The question is at which pressure the volume per atom of Ru (hcp) reaches 12.886 Å³, within 0.030 Å³. I answered it with PBEsol calculations in the unnamed plane-wave code. We can only run the calculations at 0, 4, 8, 12 and 16 GPa.

The first run, at 4 GPa, gives 13.169 Å³. The value so far is too high. Since pressure lowers the volume per atom, the next run was 8 GPa, which gave 13.030 Å³. The linear estimate from the last two runs is about 12.1 GPa. The closest setting available is 12 GPa, giving 12.898 Å³. This lies within the tolerance of the target, which ends the search.